# Films that contain oxygen: screening by electron affinity

The aim is to find which of 11 films that contain oxygen has an electron affinity of 3.215 eV, within 0.200 eV. The electron affinity is calculated for one candidate at a time with PBEsol in SIESTA. The crystal structures were relaxed beforehand with LDA, a different method from the one used for these values. The candidates and their band gaps, taken from earlier calculations, are as follows.

```json
[
  {"candidate": "KScO2(11-20)", "crystal structure": "R-3m", "film": "4.8 Å", "band gap (eV)": 2.67},
  {"candidate": "Au4S3O3(100)", "crystal structure": "C2", "film": "12.9 Å", "band gap (eV)": 0.21},
  {"candidate": "LiNbO3(11-20)", "crystal structure": "R3c", "film": "10.1 Å", "band gap (eV)": 3.05},
  {"candidate": "ZrSiO4(110)", "crystal structure": "I4_1/amd", "film": "9.3 Å", "band gap (eV)": 4.31},
  {"candidate": "TaNbO5(100)", "crystal structure": "Pmn2_1", "film": "7.6 Å", "band gap (eV)": 2.27},
  {"candidate": "NaNbO3(11-20)", "crystal structure": "R3c", "film": "5.4 Å", "band gap (eV)": 3.32},
  {"candidate": "Al2O3(001)", "crystal structure": "C2/m", "film": "5.4 Å", "band gap (eV)": 3.19},
  {"candidate": "MgSiO3(001)", "crystal structure": "Pnma", "film": "7.1 Å", "band gap (eV)": 3.43},
  {"candidate": "LaTaO4(001)", "crystal structure": "P2_1/c", "film": "3.8 Å", "band gap (eV)": 4.27},
  {"candidate": "TiO2(110)", "crystal structure": "P4_2/mnm", "film": "9.7 Å", "band gap (eV)": 1.42},
  {"candidate": "ScInO3(10-11)", "crystal structure": "R-3", "film": "13.2 Å", "band gap (eV)": 2.43}
]
```

Previous results for films that contain oxygen show band gap and electron affinity varying in opposite directions in most cases, those with a larger band gap having a smaller electron affinity. This was used to direct the search.

1. The search begins with LaTaO4(001), which gives 1.553 eV.
2. The value falls short of the target. The next candidate therefore has a smaller band gap: LiNbO3(11-20), at 3.05 eV, which gives 3.836 eV.
3. From the last two results, a linear estimate gives a band gap of roughly 3.38 eV. The nearest remaining candidate, MgSiO3(001), has 3.43 eV and gives 3.247 eV.

As the result lies within the tolerance, the search ended with this crystal.